In this section I try to find which of 10 crystals that contain silicon has a minimum direct gap of 2.321 eV to within 0.200 eV, calculating the minimum direct gap of one candidate after another with GLLB-SC in GPAW 26.7.0. The crystal structures used here had already been relaxed with r2SCAN before these calculations were carried out.

The table below lists the known mean atomic mass of all the candidates.

```
candidate,mean atomic mass (u)
SiGe (zinc blende),50.36
Si3N4 (Fd-3m),20.04
Si7Ge (Amm2),33.65
Si5Sn (P3m1),43.19
SiGe (Cm),50.36
SiGe2Sn3N8 (Pm),45.82
TiSiO4 (P-3m1),23.32
Si4GePbN8 (Pm),36.02
Si2GeO6 (C222),24.98
Si2PbC3 (P6_3mc),49.90
```

Among crystals that contain silicon, previous results suggest that when the mean atomic mass is higher, the minimum direct gap is mostly smaller, so this relation was used to select candidates.

The first candidate is Si2PbC3, whose minimum direct gap comes out as 1.559 eV. As this is too low, a crystal with a lower mean atomic mass was needed, so SiGe2Sn3N8 (mean atomic mass of 45.82 u) came next and gave 2.382 eV. That is within the tolerance, which identifies this crystal as the one being searched for.